Which of 8 crystals that contain phosphorus has an effective electron mass of 0.561 mₑ, within 0.010 mₑ? To find out, I calculated the effective electron mass for one candidate at a time. I used r2SCAN in the unnamed code.

The next table shows one value per candidate. It is the minimum direct gap, taken from earlier calculations.

| candidate | structure | minimum direct gap (eV) |
|---|---|---|
| Al3Ga2InP6 | P3m1 | 1.6 |
| Al6As5P | P3m1 | 2.3 |
| MgGeAsP | I2_12_12_1 | 1.6 |
| AlPO4 | I-4 | 6.5 |
| Zr2As3PS12 | Pm | 1.6 |
| GaBP2 | R3m | 1.5 |
| MgSnAsP | I2_12_12_1 | 1.4 |
| SnP2H5CI3 | Amm2 | 1.6 |

We use a trend to guide the search. For crystals that contain phosphorus, earlier results link a larger minimum direct gap to a larger effective electron mass in most cases.

The first crystal to be calculated is SnP2H5CI3. It gives 0.328 mₑ. Since the value is too low, the search moves to a larger minimum direct gap. The next candidate is Al6As5P, with 2.3 eV. It gives 0.391 mₑ. The last result is below the target. So I looked for a larger minimum direct gap. AlPO4 has a minimum direct gap of 6.5 eV and gives 0.559 mₑ. This crystal meets the target. No further candidates need to be checked.